## Screening crystals of space group Imma by Debye temperature

Which of 9 crystals of space group Imma has a Debye temperature of 617.0 K, within 10.0 K? You calculate the Debye temperature for one candidate at a time with PET-MAD-S 1.6+D3(BJ) in UPET. The table below lists the mean nearest-neighbour distance of each candidate, taken from earlier calculations.

| candidate | mean nearest-neighbour distance (Å) |
|---|---|
| HfSnS4 | 2.5514 |
| LiMoBiO6 | 1.9975 |
| ZnCdGeS4 | 2.4172 |
| ZrHfSi2S2 | 2.5892 |
| LiBiTeO6 | 2.0141 |
| ZnCdSiS4 | 2.3516 |
| LiBiI4 | 3.0106 |
| LiWBiO6 | 2.0018 |
| Si2SnN4 | 1.8566 |

Past results for crystals of space group Imma guide the search. In these crystals a larger mean nearest-neighbour distance mostly means a lower Debye temperature. For HfSnS4, the first candidate, you obtain 275.2 K. Too low, so you choose LiMoBiO6, whose mean nearest-neighbour distance is smaller at 1.9975 Å. The calculation gives 488.3 K. The value is too low. Next is Si2SnN4, whose mean nearest-neighbour distance of 1.8566 Å is smaller, and the result is 917.0 K. After three runs, the search stops. The results and the search rule put the mean nearest-neighbour distance of the wanted crystal between 1.8566 Å and 1.9975 Å. No untried candidate falls in this window, so the search returns no crystal. Of all results, LiMoBiO6 comes closest, with 488.3 K.